Which of 12 crystals that contain platinum has a band gap of 3.66 eV, within 0.20 eV? Candidates are calculated one by one, using HSE06 in VASP. Relaxed structures from PBEsol served as the starting point for these calculations. Known values of mean atomic mass for the candidates are as follows.

```
candidate       structure  mean atomic mass (u)
PtO              P4_2/mmc                 105.5
BaPtO3             P6_3mc                  76.1
Pt4Bi5P3               R3                 159.8
K2PtC2              P-3m1                  59.5
TiPtSn       half-Heusler                 120.6
GdPtBi       half-Heusler                 187.1
Rb4HfPtBr12         P-3m1                  93.0
K2PtH4             I4/mmm                  39.6
Ca2NiPtO6           P-3m1                  43.0
TiPtSi       half-Heusler                  90.3
PdPtTe2Se2           P2/m                 119.1
PtPbTeS               R3m                 140.5
```

Earlier results for crystals that contain platinum show that those with a higher mean atomic mass mostly have a smaller band gap. This guides the choice of candidates. We began with PtO, which gives 1.00 eV. The value falls short of the target. We therefore moved to K2PtH4, whose mean atomic mass is lower at 39.6 u, and obtained 3.80 eV. That matches the target of 3.66 eV, so this is the crystal being looked for.